At which pressure does the band gap of GeO2 (rutile) come to 2.5 eV, within a tolerance of 0.1 eV? To answer this, a series of PBE calculations was run in FLEUR MaX-R8.1. The geometries were not relaxed anew here, but taken from an earlier relaxation with LDA. Calculations are available only at 0, 4, 8, 12 and 16 GPa, so the answer can be given only in terms of these settings.

At 0 GPa, the initial run produces 1.9 eV. The opening run used a setting at the limit of the range, and its value turned out to be too low. This left only one side of the range open, so the search moved on to 8 GPa, where the value was 2.3 eV.

A linear estimate based on the last two runs puts the target near 12.0 GPa. Since the closest setting available is 12 GPa, the run is made there, with a result of 2.5 eV. With this value inside the tolerance, the search is complete, having taken three runs in total.